# Finding the share of Te replaced by S that gives Sb2Te3 (single layer) a target band gap

At which share of Te replaced by S does the band gap of Sb2Te3 (single layer) reach 1.781 eV, within 0.030 eV? I answer this with PBE0@PBE calculations in GPAW. Before these calculations, the structures were relaxed with PBE. The available settings are 0, 16.7, 41.7, 75 and 100 %, and I have no runs between them.

At 75 %, the first result is 2.145 eV.

That is too high, and from one run I cannot tell which way to go, so I make a second run at 41.7 %. It gives 1.898 eV.

A straight line through the last two runs reaches the target at about 26 %. The nearest available setting is 16.7 %, which gives 1.880 eV.

I move further in the same direction to 0 %, since the last step was not enough. This gives 1.789 eV.

This falls within the tolerance, so I ended the search.

The following table gives every run from the steps above, listed in the order I ran them.

```
share replaced (%)	band gap (eV)
75	2.145
41.7	1.898
16.7	1.880
0	1.789
```